### Screening crystals of space group Ibam that contain boron by volume per atom

The task is to find, among 11 crystals of space group Ibam that contain boron, one with a volume per atom of 15.6 Å³ within 0.1 Å³. Candidates are calculated one after another using PBE in VASP 6.6.1.

For every candidate, the mean atomic mass is already known and is given in the following table.

```
candidate  mean atomic mass (u)
Y2MnB2C2                     40
Nd2CrB4                      55
Tm2CoB4                      63
Tm2MnB4                      62
Tm2FeB4                      62
Sm2NiB2C2                    58
Lu2FeB2C2                    64
Er2MnB4                      62
Tb2VB4                       59
Lu2FeB4                      64
Sm2FeB4                      57
```

For crystals of space group Ibam that contain boron, previous calculations suggest that as the mean atomic mass rises, the volume per atom tends to fall. We choose the next candidate on that basis. Our first candidate, Nd2CrB4, gives 17.1 Å³. Too high. A higher mean atomic mass should help, so Lu2FeB2C2 is next, with a mean atomic mass of 64 u. It gives 13.3 Å³. A straight line through the last two results puts the target at a mean atomic mass of about 59 u. Of the remaining candidates, Tb2VB4 comes nearest (59 u), and it gives 15.7 Å³. This is the crystal we were looking for, so the search stops here.